Tuning the lattice parameter c of LaCo5 (P6/mmm) through the pressure

Which pressure gives LaCo5 (P6/mmm) a lattice parameter c of 3.8853 Å? We accept any result within 0.0020 Å. To find out, we run PBEsol calculations in the unnamed plane-wave code. Only the following settings can be chosen for a run: 0, 3, 6, 9 and 12 GPa.

First we try 0 GPa. We obtain 3.9301 Å. The current value is too high. Here the physics helps, since pressure usually shortens the lattice parameters. The next setting is therefore 6 GPa. It gives 3.9056 Å. Draw a straight line through the last two runs. It reaches the target at about 11.0 GPa. The nearest available setting is 12 GPa, which gives 3.8847 Å. This is within the tolerance. So the search stops here.